## Determining the strain along [100] under uniaxial stress needed for a given minimum direct gap of MgF2 (rutile)

Here the aim is to adjust the strain along [100] under uniaxial stress until the minimum direct gap of MgF2 (rutile) comes within 0.004 eV of 6.757 eV. Each run is a calculation with WC in SIESTA 5.4.2. Only the settings -4.5, -3, -1.5 and 0 % are available for the calculations.

To begin with, we try 0 %, and the result is 6.737 eV.

With the first run at an end of the range and its result too low, the remaining candidates lie on one side. -3 % is run next and gives 6.786 eV.

Assuming a straight line through the two most recent points, we expect the target at about -1.2 %. The run at -1.5 %, the nearest available setting, gives 6.756 eV.

This is within the tolerance of the target, so the search ends here after three runs.